One candidate at a time, the minimum direct gap of 10 films that contain sulfur is calculated with PBEsol in the unnamed plane-wave code until one comes to 0.843 eV within 0.060 eV. Earlier calculations give the following mean nearest-neighbour distance for each candidate.

```
candidate           crystal structure    film  mean nearest-neighbour distance (Å)
Sn3Te2S(10-10)                  P-3m1   7.5 Å                               2.7999
Mg2InCuS4(100)                  I-42m  11.2 Å                               2.3595
SrCu2S2(100)                   I4/mmm  11.2 Å                               2.3865
Zn2BeSe2S(11-20)                 P3m1   3.8 Å                               2.1935
Mg2AlAgS4(100)                  I-42m   8.5 Å                               2.2898
Ge3Sn3Te3SeS2(010)                 Cm  18.6 Å                               2.6661
CdS(110)                  zinc blende  10.3 Å                               2.4787
Zn2Cd2TeS3(11-20)                P3m1   8.1 Å                               2.3792
Cd5TeSeS3(11-20)                  R3m   8.5 Å                               2.5242
Li3AlGa2Se3S3(010)                 Cm  11.0 Å                               2.3708
```

Earlier results for films that contain sulfur show that those with a larger mean nearest-neighbour distance mostly have a smaller minimum direct gap, which guides the choice.

The first candidate is Mg2AlAgS4(100), with a minimum direct gap of 1.764 eV. Too high, so the search moves to a larger mean nearest-neighbour distance and takes Cd5TeSeS3(11-20), with 2.5242 Å. The result is 1.404 eV. The last result is too high, so a crystal with a larger mean nearest-neighbour distance comes next: Ge3Sn3Te3SeS2(010), at 2.6661 Å. It gives 0.503 eV. Search closed without a match. On the results so far and the rule guiding the search, the wanted crystal should have a mean nearest-neighbour distance between 2.5242 Å and 2.6661 Å, but none of the untried candidates falls within that range. The nearest result was that of Ge3Sn3Te3SeS2(010), at 0.503 eV.